Which of 13 crystals of space group Cm reaches a maximum zone-centre phonon frequency without LO shift of 618 cm⁻¹ within 20 cm⁻¹? We answer this by calculating each candidate in turn with PET-OMat-S in UPET. Earlier calculations give the volume per atom of each candidate, as the table lists.

```json
[
  {"candidate": "GePb2C", "volume per atom (Å³)": 24.488},
  {"candidate": "AlIn6Sb7", "volume per atom (Å³)": 35.543},
  {"candidate": "In5AsP3N", "volume per atom (Å³)": 24.568},
  {"candidate": "Ge5SnTe4Se2", "volume per atom (Å³)": 27.765},
  {"candidate": "GaIn5As6", "volume per atom (Å³)": 28.627},
  {"candidate": "In4Te2SeS", "volume per atom (Å³)": 31.193},
  {"candidate": "AlIn3N4", "volume per atom (Å³)": 14.585},
  {"candidate": "Ni3Sn2Sb2", "volume per atom (Å³)": 18.467},
  {"candidate": "Sn2Bi2Se5", "volume per atom (Å³)": 30.530},
  {"candidate": "B5P4N", "volume per atom (Å³)": 10.498},
  {"candidate": "Sc2Ge2Te4S", "volume per atom (Å³)": 27.780},
  {"candidate": "YSc3GaN5", "volume per atom (Å³)": 11.957},
  {"candidate": "Al3NiRu3", "volume per atom (Å³)": 13.327}
]
```

Earlier work on crystals of space group Cm shows the maximum zone-centre phonon frequency without LO shift mostly falling as the volume per atom rises, so candidates with a larger volume per atom are expected to have a lower maximum zone-centre phonon frequency without LO shift. Our first calculation, on Ge5SnTe4Se2, returns 176 cm⁻¹. Too low. The next candidate, B5P4N, has a smaller volume per atom (10.498 Å³) and yields 892 cm⁻¹. A linear estimate from the last two results suggests a volume per atom of about 17.106 Å³. Among those left, Ni3Sn2Sb2 is nearest, at 18.467 Å³. Its result is 237 cm⁻¹. A linear estimate from the last two results suggests a volume per atom of about 13.832 Å³. Among those left, Al3NiRu3 is closest with 13.327 Å³. Its result is 380 cm⁻¹. The value falls short, so we move to YSc3GaN5, with a smaller volume per atom of 11.957 Å³. It returns 605 cm⁻¹. That meets the target of 618 cm⁻¹: YSc3GaN5 gives 605 cm⁻¹, after five runs in total.